# Log: screening films that contain silicon by ionisation energy

Target: an ionisation energy of 4.509 eV, within 0.100 eV, among 12 films that contain silicon. Calculations are LDA in SIESTA 5.4.2, one candidate per run. Before these runs, the structures were relaxed with PBEsol. Earlier calculations give the following band gaps for the candidates:

```
candidate	crystal structure	film	band gap (eV)
Ca2Si2As3Br3(010)	Cm	8.2 Å	1.1
NaSi2N3(110)	Cmc2_1	9.5 Å	3.3
SiO2(0001)	P3_121	5.5 Å	3.5
SiGe(001)	Pmma	5.5 Å, H-capped	1.8
CaMg3Si2(111)	–	15 Å, Ca at the surface	0.5
Si3SnC4(11-20)	P3m1	8.0 Å	0.2
CaAl2Si2(11-20)	P-3m1	8.3 Å	0.3
Si3Sn(11-20)	P3m1	6.0 Å, H-capped	2.0
Si5Ge(100)	I-4m2	5.8 Å, H-capped	1.4
Si7S2O12(0001)	–	13 Å, S at the surface	2.8
Si3Ge2Sn(100)	Imm2	8.0 Å, H-capped	0.9
MgSiO3(100)	C2/m	20.7 Å	3.1
```

Earlier results for films that contain silicon show that those with a larger band gap mostly have a higher ionisation energy. I use this to choose the next candidate.

First run: Si5Ge(100), with an ionisation energy of 4.867 eV.

To bring the value down I chose Ca2Si2As3Br3(010), whose band gap of 1.1 eV is smaller. Its result is 5.506 eV.

Against the rule of thumb, Ca2Si2As3Br3(010) took the result further from the target, which shows the band gap is not all that matters. To bring the value down I chose CaMg3Si2(111), whose band gap of 0.5 eV is smaller. Its result is 0.908 eV.

A straight line through the last two results puts the target at a band gap of about 1.0 eV. Among those left, Si3Ge2Sn(100) comes nearest (0.9 eV), and it gives 4.474 eV.

This is within tolerance, so the search ends here after four runs.